Choice of share of Ti replaced by Zr to reach a specified lattice parameter b for HfTi3Si3Ge (Pm)

This section determines, by PBE calculations in the unnamed plane-wave code, the share of Ti replaced by Zr that brings the lattice parameter b of HfTi3Si3Ge (Pm) to 3.7106 Å with a tolerance of 0.0060 Å. Runs may be carried out at 0, 33.3, 66.7 and 100 %, and at no other settings.

At 33.3 %, the starting point, the result is 3.7493 Å.

This is above the target, and a single run does not show which way to move, so a second run is made at 0 %. It gives 3.7084 Å. That lies within tolerance of the target of 3.7106 Å, and the search stops after two runs.